# Screening crystals of three elements for a target elastic constant C33

We search 14 crystals of three elements for an elastic constant C33 of 83.7 GPa, within 5.0 GPa, running LDA in CP2K on a single candidate at each step. From earlier calculations, the mean nearest-neighbour distance of every candidate is already known:

| candidate | structure | mean nearest-neighbour distance (Å) |
|---|---|---|
| GaSbTe3 | R3m | 2.885 |
| GaInSe2 | P4/mmm | 2.797 |
| Hg2TeSe | R3m | 2.675 |
| Al2SbAs | P-4m2 | 2.512 |
| Zn2CdTe3 | P3m1 | 2.637 |
| Ca2AsCl | P3m1 | 2.786 |
| GeSeS | P-3m1 | 2.467 |
| Ga4AsP3 | I-42m | 2.350 |
| Ga3AsP2 | P3m1 | 2.353 |
| Ga2SbP | P-4m2 | 2.441 |
| CuInS2 | I-42d | 2.314 |
| Ge2SeS | R-3m | 2.685 |
| GaInS3 | R32 | 2.458 |
| AlNiCu | P3m1 | 2.427 |

Earlier results for crystals of three elements show that those with a larger mean nearest-neighbour distance mostly have a lower elastic constant C33. This guides the choice of the next candidate.

We start with Zn2CdTe3, which gives 93.8 GPa. The result lies above the target. We move to a larger mean nearest-neighbour distance and take Hg2TeSe (2.675 Å), which yields 80.8 GPa. The search therefore ends with this crystal as the one sought.